At what biaxial strain in the (001) plane does the maximum zone-centre phonon frequency without LO shift of SiO2 (rutile) reach 906.5 cm⁻¹, within 4.0 cm⁻¹? We answer this with PBEsol calculations in VASP. The calculations can be done at -2, -1, 0, +1 and +2 %. No other settings are available.

We start at 0 %. The result is 925.9 cm⁻¹. The result is too high. To see which way to go, we need a second run. At +1 % we get 906.2 cm⁻¹. That falls within the tolerance. We are done after two runs.